## Which of the crystals that contain nitrogen has the wanted density

Among 13 crystals that contain nitrogen, we looked for one with a density of 4.78 g/cm³, within 0.30 g/cm³. The density was calculated with PBE in VASP 6.6.1, candidate by candidate. Each candidate came with a known mean atomic mass, shown below.

```
candidate,structure,mean atomic mass (u)
InBN2,Cm,38
TaW2CN2,P3m1,98
LaYN2,P-1,64
In3P2N,Immm,70
Sc5ZrN6,C2/m,33
TaNb2N3,Cm,68
Si3P2N2,Pm,25
GaIn5As4N2,P1,81
AlGa2In3N6,Cm,50
Hf5PCN3,Cm,98
MgSnN2,P-4m2,43
ZrNb2Si2N5,R3m,40
HfTaNb2N4,P-6m2,75
```

Among crystals that contain nitrogen, a higher mean atomic mass had mostly gone with a higher density in earlier results. We used this to choose.

A first calculation on Si3P2N2 gave a density of 3.02 g/cm³. That was too low. So a crystal with a higher mean atomic mass came next: InBN2, with 38 u. It gave 6.14 g/cm³. A straight line through the last two results put the target at a mean atomic mass of about 32 u. Of the crystals left, Sc5ZrN6 came nearest, with 33 u. It gave 4.77 g/cm³. This was the one. It met the target of 4.78 g/cm³, and the search ended after three runs.